Target density for NaF (rock salt): a scan over share of F replaced by Cl

The target is a density of 2.10 g/cm³ for NaF (rock salt), with a tolerance of 0.02 g/cm³. The setting varied is the share of F replaced by Cl. Each run uses PBE in VASP. Only the settings 0, 25, 50, 75 and 100 % were available for the runs.

A first calculation at 0 % returns 2.69 g/cm³. Since the first setting lies at one end of the range, a result that is too high leaves only one side open. The search moves to 50 %. This run gives 2.23 g/cm³. By a linear estimate, the target lies at roughly 64 %. The run is made at 75 %, the nearest available setting. It returns 2.15 g/cm³. Fitting a straight line to the last two runs points to about 91 %. We take 100 % as the nearest option. The result is 2.10 g/cm³. This is close enough to the target value of 2.10 g/cm³. The search therefore ends.